Matching a set minimum optical phonon frequency for NbAs (I4_1md) by varying the biaxial strain in the (100) plane

The minimum optical phonon frequency of NbAs (I4_1md) is calculated at several values of biaxial strain in the (100) plane with r2SCAN in the unnamed code, until it reaches 148.9 cm⁻¹ to within 0.3 cm⁻¹. Results can only be obtained for -2.4, -1.2, 0, +1.2 and +2.4 %.

Starting at 0 %, the result is 148.1 cm⁻¹. This is too low, and a single run does not show which way to move, so a second run is made at +1.2 %. It gives 144.5 cm⁻¹. This moved away from the target. A run on the other side, at -2.4 %, gives 149.8 cm⁻¹. The target lies between the results at -2.4 % and 0 %, so the next run is at -1.2 %, between the two. It gives 149.1 cm⁻¹. This meets the target within the tolerance, so the search is complete after four runs. By interpolation, a value of exactly 148.9 cm⁻¹ corresponds to about -0.96 %.